For NaYF4 (R-3m), the strain along [0001] under uniaxial stress giving a volume per atom of 14.45 Å³, to within 0.01 Å³, was sought through a series of calculations with PBE in CP2K 2026.2. At no setting other than 0, +0.5, +1 and +1.5 % was a run possible.

At 0 %, the starting point, the result was 14.40 Å³.

The value so far was too low. Since stretching a crystal usually gives it more volume, the next run used +0.5 %, which gave 14.45 Å³.

The result lay within the tolerance around the target of 14.45 Å³, so no further run was made.